The task is to find which of 11 films that contain phosphorus reaches a work function of 5.0 eV ±0.1 eV. Candidates are run one by one with PBEsol in GPAW 26.7.0.

Here are the candidates with their mean nearest-neighbour distance, taken from earlier calculations:

```json
[
  {"candidate": "YP(001)", "crystal structure": "rock salt", "film": "14.0 Å", "mean nearest-neighbour distance (Å)": 2.768},
  {"candidate": "AlB3As2P2(010)", "crystal structure": "Cm", "film": "5.1 Å", "mean nearest-neighbour distance (Å)": 2.019},
  {"candidate": "Nb2AsP(010)", "crystal structure": "Imm2", "film": "6.8 Å", "mean nearest-neighbour distance (Å)": 2.494},
  {"candidate": "BaCu2AsP(101)", "crystal structure": "–", "film": "8 Å, P at the surface", "mean nearest-neighbour distance (Å)": 2.488},
  {"candidate": "LaCo2P2(101)", "crystal structure": "I4/mmm", "film": "7.1 Å", "mean nearest-neighbour distance (Å)": 2.313},
  {"candidate": "WP2(100)", "crystal structure": "C2/m", "film": "7.4 Å", "mean nearest-neighbour distance (Å)": 2.415},
  {"candidate": "AlP(10-10)", "crystal structure": "NiAs type", "film": "9.3 Å", "mean nearest-neighbour distance (Å)": 2.485},
  {"candidate": "RuP(100)", "crystal structure": "–", "film": "8 Å, P at the surface", "mean nearest-neighbour distance (Å)": 2.315},
  {"candidate": "BeGeAsP(11-20)", "crystal structure": "R3m", "film": "5.6 Å", "mean nearest-neighbour distance (Å)": 2.220},
  {"candidate": "SrSnP(100)", "crystal structure": "P4/nmm", "film": "8.6 Å", "mean nearest-neighbour distance (Å)": 2.623},
  {"candidate": "PdP2(001)", "crystal structure": "C2/c", "film": "12.4 Å", "mean nearest-neighbour distance (Å)": 2.236}
]
```

For films that contain phosphorus, previous calculations show mean nearest-neighbour distance and work function mostly moving in opposite directions: a larger mean nearest-neighbour distance, a smaller work function. The choice follows from that.

The first candidate is AlB3As2P2(010), with a work function of 5.3 eV.

Above the target. A larger mean nearest-neighbour distance is tried with BeGeAsP(11-20) (2.220 Å), which gives 5.4 eV.

BeGeAsP(11-20) breaks the rule of thumb and moves away from the target. The mean nearest-neighbour distance isn't everything. Since the value is too high, the next candidate is RuP(100), whose mean nearest-neighbour distance is larger (2.315 Å). Result: 5.0 eV.

It matches 5.0 eV, which ends the search after three runs.